Finding the strain along [001] under uniaxial stress that gives Ba2HfTiO6 (P4/mmm) the volume per atom we want

Our goal here is a volume per atom of 13.53 Å³ for Ba2HfTiO6 (P4/mmm), within 0.01 Å³. We vary the strain along [001] under uniaxial stress and calculate each setting with PET-OMAD-S in UPET. We can only run calculations at -1.5, -0.75, 0, +0.75 and +1.5 %, so those are the settings we have to work with.

We begin with −1.5 %, which gives 13.36 Å³.

Right now we are too low. Here the physics helps: stretching a crystal usually gives it more volume. That points us to −0.75 %, which gives 13.41 Å³.

If we draw a straight line through the last two points, it reaches the target near +1.05 %. We run the closest available setting, +0.75 %, and get 13.53 Å³.

Close enough: the result sits within the tolerance, so the search ends here.